The task is to find, among 12 crystals that contain zinc, a crystal whose formation energy is -0.5701 eV/atom within 0.0800 eV/atom. Each candidate is computed in turn with PBE in SIESTA 5.4.2. For every candidate, the mean atomic mass is known in advance:

```
candidate   structure  mean atomic mass (u)
MgZnPb6Se8       P2/m                 122.8
Mg3ZnO4         P-3m1                  25.3
ZnFe5O8         F-43m                  33.8
HfZn2SnO6          Cm                  52.4
Zn5NiCu4       P4/mmm                  64.0
ZnNiAuPd       P4_222                 106.9
Mg3ZnS4         Pm-3m                  33.3
ZnTe         wurtzite                  96.5
ZnCd5S6          P31m                  68.3
Hf2Zn3Rh3        P4mm                 107.7
Zn2Ni3Pt         C2/m                  83.7
Zn2Cr3AlS8       R-3m                  40.7
```

Since earlier results for crystals that contain zinc show that a higher mean atomic mass mostly comes with a higher formation energy, the mean atomic mass serves as a guide.

For HfZn2SnO6, the first candidate, the result is -2.0766 eV/atom. As the value falls short of the target, the next candidate should have a higher mean atomic mass. This is Hf2Zn3Rh3, at 107.7 u, which gives -0.6011 eV/atom. This is the crystal we were looking for, so the search ends.